### Adjustment of biaxial strain in the (0001) plane to set the density of Cu3TeSe2 (P3m1)

At which biaxial strain in the (0001) plane does the density of Cu3TeSe2 (P3m1) come to 6.574 g/cm³, within 0.010 g/cm³? Runs with PBEsol in VASP were made to find out. Only the settings -1, 0, +1 and +2 % were available for the runs.

The first run, at 0 %, gave 6.479 g/cm³.

So far the value had been too low. It is known that stretching a crystal usually lowers its density. On that basis -1 % was chosen next, and it gave 6.569 g/cm³. That met the target of 6.574 g/cm³ within the tolerance, so the search stopped.